A target formation energy: choosing among crystals that contain lanthanum

We look for a formation energy of −2.96 eV/atom, within 0.09 eV/atom, among 9 crystals that contain lanthanum, calculating one candidate at a time with PBEsol in VASP 6.6.1. The table below lists the volume per atom of every candidate, taken from earlier calculations.

| candidate | structure | volume per atom (Å³) |
|---|---|---|
| Cs2LaAgCl6 | Fm-3m | 31.639 |
| La2TiCoO6 | P4/mmm | 11.365 |
| LaYSc2O6 | R3 | 14.289 |
| La2PtSi6 | Amm2 | 19.982 |
| LaYBr3Cl3 | P-6 | 26.277 |
| LaBiSe2O | P4/nmm | 24.466 |
| RbLaTiO4 | I4mm | 16.211 |
| LaYTi2Se6 | Fm-3m | 23.153 |
| La2LuScO6 | Pm | 15.975 |

For crystals that contain lanthanum, earlier results suggest that the formation energy is mostly higher when the volume per atom is larger. We let this guide the search.

We start with LaYSc2O6. Its formation energy comes out as −3.49 eV/atom. Since the value is too low, the next candidate has a larger volume per atom: RbLaTiO4 with 16.211 Å³, giving −2.97 eV/atom. This crystal meets the target within the tolerance, and the search ends after two runs.